Our aim was to find a candidate among 12 crystals that contain indium with a band gap within 0.20 eV of 4.19 eV. The calculations were done one crystal at a time in GPAW 26.7.0 with r2SCAN. From earlier calculations we already know the formation energy for every candidate. These values are shown here:

```
candidate,structure,formation energy (eV/atom)
In3Ru2Pb,Pmma,-0.0186
Sc3Al2InN6,P-1,-1.4279
In3Pd2,P-3m1,-0.5633
In2SnF6,Fm-3m,-2.3000
ZnIn2S4,spinel,-0.8531
GaInB2As4,P4/mmm,0.7697
MgHfInC,P-6m2,-0.4083
Cs2LiInCl6,R-3m,-1.9683
Al2InBP4,P3m1,-0.3096
Al5InN6,C2/m,-1.0253
In2Cu3Sn,Amm2,0.1498
LuScAlInO6,R3,-3.1165
```

Among crystals that contain indium, earlier results show that a smaller band gap is mostly found where the formation energy is higher. This guided our choice.

For In3Pd2, our first candidate, we get a band gap of 0.00 eV.

The value is below the target, so we picked LuScAlInO6, which has a lower formation energy (-3.1165 eV/atom). Its result is 4.24 eV.

So this is the crystal we were looking for.